### Which of the crystals of three elements has the required effective hole mass?

Among 10 crystals of three elements, which one has an effective hole mass equal to 0.99 mₑ, to within 0.05 mₑ? We answer this by calculating the effective hole mass of candidates in turn, using PBE in GPAW 26.7.0. From earlier calculations, the band gap of each candidate is already known, as listed below.

```
candidate         band gap (eV)
InPS3 (Immm)                1.5
Si9Ge3N16 (P1)              3.7
CaSnSe2 (R-3m)              1.0
MgTiO3 (R3m)                2.3
Ga3BAs4 (P-43m)             0.5
Si4GeC5 (Cm)                1.4
WSnO5 (Pmn2_1)              0.9
In2CdS4 (spinel)            1.1
Mg3Cd5Te8 (Amm2)            1.2
CaMg2Sb2 (P-3m1)            0.8
```

For crystals of three elements, earlier results indicate that the effective hole mass is mostly larger where the band gap is larger. We let this steer the search.

1. We begin with Mg3Cd5Te8, and its effective hole mass is found to be 0.25 mₑ.
2. Too low, so a larger band gap is wanted. We take MgTiO3 (2.3 eV), which yields 1.54 mₑ.
3. Drawing a straight line through the two most recent results, we expect the target near a band gap of 1.8 eV. The closest remaining candidate is InPS3, at 1.5 eV, which yields 0.95 mₑ.

With this result we have found the crystal sought, and the search ends.